This section searches 13 crystals that contain lanthanum for a longitudinal speed of sound of 5.012 km/s, with a tolerance of 0.080 km/s. We compute the longitudinal speed of sound of one candidate after another with PBEsol in the unnamed plane-wave code. For each candidate, the mean nearest-neighbour distance is already known from previous calculations. The table collects these values.

| candidate | structure | mean nearest-neighbour distance (Å) |
|---|---|---|
| La2Se3 | P-3m1 | 2.9695 |
| La2CuAu | P4/mmm | 3.1400 |
| LaScAlGaO6 | R3 | 1.9815 |
| LaLu | WC type | 3.5142 |
| La3GaO | Pm-3m | 2.6750 |
| La4TeSO4 | Cmmm | 2.5685 |
| LaAgSb2 | P4/nmm | 3.0042 |
| ThLaAg4 | P6/mmm | 2.9385 |
| La2O3 | P-4m2 | 2.3938 |
| LaCuAuGe2 | I-4m2 | 2.6588 |
| LaGa3Pt | I4mm | 2.6182 |
| LaPd2Si3 | P6/mmm | 2.6532 |
| La2Ag17 | R-3m | 2.8093 |

The choice of the next candidate follows a trend seen in earlier results for crystals that contain lanthanum: a larger mean nearest-neighbour distance mostly comes with a lower longitudinal speed of sound. We begin with La2CuAu, which gives 3.138 km/s. Too low a value calls for a smaller mean nearest-neighbour distance. With 2.5685 Å, La4TeSO4 fits, and its calculation yields 4.264 km/s. Since the result falls short of the target, the next candidate has a smaller mean nearest-neighbour distance. We take La2O3 (2.3938 Å) and find 5.000 km/s. The crystal therefore satisfies the condition, and the search stops here.